**Dependence of the lattice parameter a of PdTe2 (CdI2 type) on pressure**

Calculations with r2SCAN in GPAW 26.7.0 are used to determine the pressure at which PdTe2 (CdI2 type) has a lattice parameter a of 4.0235 Å, within 0.0040 Å. Runs can be carried out at 0, 2, 4, 6 and 8 GPa, and at no other settings.

At 0 GPa, the initial calculation yields 4.0612 Å. It is known that pressure usually shortens the lattice parameters. With the current value too high, the search therefore continues at 2 GPa, where the result is 4.0360 Å. Further along in the same direction, at 6 GPa, the calculation gives 3.9922 Å, as the previous step was too short. A straight line through the last two runs reaches the target at about 3.1 GPa. The nearest available setting is 4 GPa, which gives 4.0136 Å. The target 4.0235 Å falls between the results for 2 GPa and 4 GPa, which are adjacent settings. Both miss the tolerance. Closest: 4 GPa, at 4.0136 Å. A straight line between the two results crosses the target near 3.1 GPa.